Screening crystals of two elements for density

Calculations with PBEsol+rVV10 in Quantum ESPRESSO, carried out for one candidate at a time, are used to find which of 14 crystals of two elements has a density of 7.8 g/cm³ within 0.6 g/cm³. The candidates and their previously known mean atomic mass are as follows.

| candidate | structure | mean atomic mass (u) |
|---|---|---|
| SnTe | rock salt | 123 |
| HfC | rock salt | 95 |
| WMo | Cmmm | 140 |
| PdPt | R-3m | 151 |
| BN | zinc blende | 12 |
| TaRu | P4/mmm | 141 |
| MgSe | zinc blende | 52 |
| TiMo | Cmmm | 72 |
| PbO | P4/nmm | 112 |
| TiAu | CsCl type | 122 |
| FeO | rock salt | 36 |
| MnPt3 | Cu3Au type | 160 |
| PtSe2 | CdI2 type | 118 |
| TiAs | NiAs type | 61 |

For crystals of two elements, previous results show a higher density in most cases where the mean atomic mass is higher. This relation directs the search.

The first candidate is PtSe2, with a density of 10.4 g/cm³.

This is too high, so a crystal with a lower mean atomic mass is taken next: HfC, whose mean atomic mass is 95 u. It gives 13.1 g/cm³.

For HfC, the value departs from the target rather than approaching it. The mean atomic mass thus accounts for only part of the variation, and further candidates are needed. A result above the target calls for a crystal with a lower mean atomic mass. The next candidate, MgSe (52 u), gives 3.4 g/cm³.

Joining the two latest results by a straight line gives a mean atomic mass of roughly 72 u for the target. Among those left, TiMo (72 u) is nearest, and its result is 7.9 g/cm³.

With its result inside the tolerance, this crystal is the one sought, and no further candidates are examined.